**The biaxial strain in the plane normal to [111] at which CsPbCl3 (cubic perovskite) reaches a target volume per atom**

At which biaxial strain in the plane normal to [111] does the volume per atom of CsPbCl3 (cubic perovskite) come to 37.06 Å³, within 0.03 Å³? I answered this with calculations using PBE in the unnamed plane-wave code. Only -2.5, -2, -1.5, -1, -0.5 and 0 % can be used as settings.

A first run at 0 % results in 37.74 Å³. At this point the result was too high. It is known that stretching a crystal usually gives it more volume, so the next run used -1.5 % and gave 37.32 Å³.

A linear estimate from the last two points gives about -2.43 %, so I chose the nearest available setting, -2.5 %. This yields 37.06 Å³. This is within the tolerance of the target, so I stopped the search here.